Sought: one of 8 crystals of space group P-3m1 with a band gap of 4.20 eV, within 0.20 eV. Candidates are calculated one at a time with PBE+D3(BJ)-ATM in the unnamed plane-wave code. For each candidate, the volume per atom from earlier calculations is:

```
candidate  volume per atom (Å³)
Y2InN3                     13.9
As2O3                      11.7
In2SeS                     28.1
P2O3                       16.6
Y2O3                       13.5
La2O3                      16.3
Sb2O3                      14.2
Pt2SnTe6                   26.2
```

Among crystals of space group P-3m1, those with a larger volume per atom have mostly had a smaller band gap in earlier results, and the search uses this. Starting with P2O3 gives a band gap of 0.00 eV. The value falls short of the target, so the next candidate has a smaller volume per atom. Y2O3, at 13.5 Å³, gives 4.20 eV. This is within the tolerance, and the search stops at this crystal after two runs.